This brief seeks the share of P replaced by As that brings the volume per atom of CaAgP (P-62m) to 20.141 Å³ within 0.090 Å³, using PET-MAD-S 1.6 in UPET. Calculations are restricted to 0, 33.3, 66.7 and 100 %, with no values in between.

The first run, at 66.7 %, gives 20.845 Å³. The value is too high. With only one run the direction is unknown, so a second run follows at 33.3 %, giving 20.388 Å³. The straight line through the two most recent runs meets the target at about 15 %. At 0 %, the nearest setting, the result is 19.954 Å³. Between 0 % and 33.3 % the result crosses 20.141 Å³, but no available setting gets close enough. The nearer of the two is 0 % (19.954 Å³). A straight-line estimate places the target at about 14 %.

Table of runs, in order of execution:

```
share replaced (%)  volume per atom (Å³)
66.7                              20.845
33.3                              20.388
0                                 19.954
```